The aim is to find the biaxial strain in the (100) plane at which VCoO4 (Cmmm) has a mean nearest-neighbour distance of 1.8302 Å within 0.0020 Å, using PBEsol calculations in VASP. Runs are available only at -2, -1, 0, +1 and +2 %.

Run 1 at +2 %: 1.8759 Å.

The result so far is too high. Since stretching a crystal usually moves its atoms apart, the next run uses 0 %, which gives 1.8597 Å.

The last step went the right way but not far enough, so the next run is at -2 %. It gives 1.8308 Å.

This meets the target of 1.8302 Å within the allowed deviation. No further runs are needed.